One of 16 crystals that contain aluminium is to be found whose transverse speed of sound is 3.279 km/s, to within 0.080 km/s. PET-MAD-S 1.6 calculations in UPET treat one candidate at a time.

Each candidate's volume per atom, as found in earlier calculations, is given in the table.

| candidate | structure | volume per atom (Å³) |
|---|---|---|
| Al7AsP6 | R3m | 20.8 |
| TiAlMo2C2 | P6_3/mmc | 12.2 |
| Al4Ga2In2As5N3 | Pm | 18.7 |
| Al4As3P | Cm | 22.3 |
| Al3Ga3PN5 | P3m1 | 12.1 |
| Al2PtRu | P4/mmm | 13.7 |
| AlB2PN2 | I-4m2 | 9.4 |
| AlGaIn2SbAs3 | Pm | 27.0 |
| AlIn5SbAs3P2 | P1 | 27.5 |
| AlInP2 | P-4m2 | 23.0 |
| Al2InAsP2 | P3m1 | 23.0 |
| ScAl2GaS6 | R3 | 18.5 |
| TiTaAl3Ag | Amm2 | 16.2 |
| TiTaAl6 | Cmmm | 15.6 |
| Al2In6Sb2As5P | Imm2 | 28.2 |
| AlGa4Sb5 | R3m | 29.0 |

The choice uses a trend from earlier results for crystals that contain aluminium: where the volume per atom is larger, the transverse speed of sound is mostly lower.

1. Starting with Al4Ga2In2As5N3, the calculation gives 3.083 km/s.
2. The value falls short of the target, so the choice moves to a smaller volume per atom. TiTaAl3Ag (16.2 Å³) gives 3.348 km/s.

This is the crystal sought, and the search stops here after two runs.